A target strain normal to the plane for Si7Sn5 (P3m1): search over the biaxial strain in the (10-10) plane

For Si7Sn5 (P3m1), a strain normal to the plane of -0.8 % is wanted, within 0.1 %. The biaxial strain in the (10-10) plane that gives it is found from PBE calculations in VASP 6.6.1. The runs are limited to -1.6, -0.8, +0.8 and +1.6 %.

The starting point is +1.6 %. There, -1.2 % is found. -0.8 % is chosen next. The reason is that the current value is too low and a crystal that is stretched in a plane usually gets thinner across it. The run at -0.8 % gives 0.7 %. A straight line through the last two results points to about +1.09 %. The closest available setting, +0.8 %, gives -0.8 %. This is within the tolerance, and the search ends.